Candidates among crystals that contain arsenic for a required volume per atom

Among 11 crystals that contain arsenic, the one with a volume per atom of 22.056 Å³, within 0.500 Å³, was sought. The volume per atom was calculated for one candidate at a time with PET-OMAD-S in UPET.

The following table gives the known mean atomic mass of every candidate.

| candidate | structure | mean atomic mass (u) |
|---|---|---|
| AlGa2Sb2As | Cm | 80.81 |
| Al5As4P | R3m | 46.56 |
| Al2B2Sb3As | R3m | 64.47 |
| Al2AsP | P2_13 | 39.96 |
| SrBiAsO6 | P312 | 51.95 |
| In3SbAsP | Cm | 95.35 |
| GeBiAsTe4 | I-4m2 | 123.85 |
| Al3GaSbAs3 | Cm | 62.15 |
| NbSbAs2I2 | Imm2 | 103.05 |
| Al2InSbAs2 | Imm2 | 73.40 |
| Mo2SbAs | P-6m2 | 97.15 |

In the search, use was made of the tendency, seen in earlier results for crystals that contain arsenic, of a higher mean atomic mass to go mostly with a larger volume per atom. The search was begun with GeBiAsTe4, for which 29.522 Å³ was obtained. This result is too high, so a candidate with a lower mean atomic mass was taken next: AlGa2Sb2As, with a mean atomic mass of 80.81 u. It gave 26.600 Å³. As the value exceeded the target, Al3GaSbAs3, whose mean atomic mass is lower at 62.15 u, was calculated next and gave 24.238 Å³. Drawing a straight line through the last two results gives a mean atomic mass of about 44.91 u. Calculation of Al5As4P, the nearest remaining candidate at 46.56 u, yielded 22.384 Å³. The search was accordingly concluded, this crystal being the one that was looked for.